Searching over the biaxial strain in the (110) plane for a wanted in-plane stress of HfSiO4 (I4_1/amd)

The task is to find the biaxial strain in the (110) plane at which HfSiO4 (I4_1/amd) has an in-plane stress of 3.35 GPa. A deviation of 0.70 GPa is allowed. Each run uses r2SCAN0 in the unnamed plane-wave code. Only a fixed set of settings is available. These are -2, -1, +1 and +2 %.

The first setting tried is +2 %. It yields 7.11 GPa. The result so far is too high. We know that more stretching needs more tensile stress. So the next run uses -1 %. It gives -3.80 GPa. The last two runs give a linear estimate of about +1.0 %. The nearest available setting is +1 %. There we get 3.64 GPa. This value is close enough to the target. No further runs are needed.